Which of 12 crystals that contain carbon has a Grüneisen parameter of 2.1, within 0.1? Candidates are run in turn with PBEsol in VASP. The candidates and their bulk moduli, as obtained in earlier calculations, are listed here.

```
candidate          bulk modulus (GPa)
TaSiC2 (P3m1)                  207.94
Lu3PbC (Pm-3m)                  91.46
ZrNbC (R3m)                    171.13
SiSnC2 (P-4m2)                 174.59
ZrC (rock salt)                236.67
Y3PbC (Pm-3m)                   84.88
Mo3P2C (R32)                   267.67
HfNbC2 (P4/mmm)                288.10
TiCrC2 (R-3m)                  309.27
HfNbC (R3m)                    184.64
TaC (zinc blende)              238.17
ZrNb3C4 (Pm-3m)                299.29
```

In earlier results for crystals that contain carbon, bulk moduli and Grüneisen parameters mostly moved in the same direction: a higher bulk modulus, a larger Grüneisen parameter. This trend guides the selection here. First candidate: Y3PbC. Calculated Grüneisen parameter: 1.3. Too low. Moving to a higher bulk modulus, TaSiC2 (207.94 GPa) is calculated and yields 0.6. Contrary to the guiding rule, TaSiC2 is further from the target. Other factors besides bulk modulus are involved, and the search goes on. Since the result is below target, ZrNb3C4 is chosen for its higher bulk modulus of 299.29 GPa. It gives 1.8. The value falls short of the target. Next is TiCrC2, which has a higher bulk modulus (309.27 GPa). Result: 2.1. This is the crystal that was looked for, and the search ends.